Here I determine, with r2SCAN+D3(BJ) calculations in VASP 6.6.1, the strain along [100] under uniaxial stress at which Se3Cl2 (P2_1/c) has an effective electron mass of 0.99 mₑ within 0.01 mₑ. My calculations cover -2.4, -1.2, 0, +1.2 and +2.4 % and nothing else.

The run at 0 % comes first and gives 0.95 mₑ. As the value is too low and one run leaves the direction open, my second run is at -1.2 %, with 0.86 mₑ. The last step went the wrong way, so I try +1.2 % on the other side. It gives 0.97 mₑ. The last step went the right way but not far enough, so I go on to +2.4 %. It gives 0.99 mₑ. With this, the search is done. The result is within the tolerance, and it took four runs.